**Finding the biaxial strain in the (100) plane that gives SiO2 (I4_1/amd) a target volume per atom**

For SiO2 (I4_1/amd), the biaxial strain in the (100) plane is changed until the volume per atom comes to 8.829 Å³, within 0.030 Å³. Method: PBEsol. Program: VASP. Runs are available only at 0, +1.5, +3 and +4.5 %.

The first run is at 0 %. It gives 8.651 Å³. Current value: too low. It is known that stretching a crystal usually gives it more volume. That points to +1.5 %, which gives 8.843 Å³. This is within the tolerance. The search ends.